Finding the biaxial strain in the (001) plane that gives Ba2CaAs2 (Cmc2_1) a wanted minimum direct gap

The question is which biaxial strain in the (001) plane gives Ba2CaAs2 (Cmc2_1) a minimum direct gap of 2.324 eV, allowing a deviation of 0.005 eV. I answer it with GPAW 26.7.0, at the GLLB-SC level. Before these calculations I relaxed the crystal structures with a different method, PBEsol. Calculations can be done at 0, +1.2, +2.4 and +3.6 % and at no other settings.

A first calculation at +1.2 % yields 2.233 eV.
This lies too low, but from one point I cannot tell which way the setting should move. A second run at 0 % gives 2.148 eV.
From the last two runs, a straight line points to about +2.5 %. At +2.4 %, the nearest available setting, the result is 2.310 eV.
I keep going the same way, to +3.6 %, since the last step did not go far enough. It yields 2.322 eV.
This is within the tolerance, so I stop here.